**Exercise: choosing among films that contain thallium by minimum direct gap**

Among 9 films that contain thallium, we seek a minimum direct gap of 2.85 eV, within 0.09 eV. Each trial is one PBE calculation in Quantum ESPRESSO. Below, mean nearest-neighbour distance for each candidate, taken from earlier calculations.

```
candidate      crystal structure    film  mean nearest-neighbour distance (Å)
AlGaTlP3(010)               Imm2   8.0 Å                                 2.41
TaTlS3(010)                 Pnma   5.3 Å                                 2.39
CsTlICl(110)                P4mm  10.5 Å                                 3.21
TlCl(001)              rock salt   9.8 Å                                 3.18
VTlC2(11-20)                 R3m   7.0 Å                                 1.88
TlBi(110)            zinc blende   5.0 Å                                 3.00
ScTlS2(11-20)           P6_3/mmc   9.5 Å                                 2.64
CsTlI2(10-10)              P-3m1  13.5 Å                                 3.55
TlBr(001)              rock salt   6.8 Å                                 3.13
```

Earlier results for films that contain thallium show that a larger mean nearest-neighbour distance mostly goes with a larger minimum direct gap. This guides the choice.

1. We start with AlGaTlP3(010): 1.13 eV.
2. Since the value is too low, CsTlICl(110) follows, its mean nearest-neighbour distance being larger at 3.21 Å. It yields 2.93 eV.

Its value matches 2.85 eV within the tolerance, so this is the crystal looked for.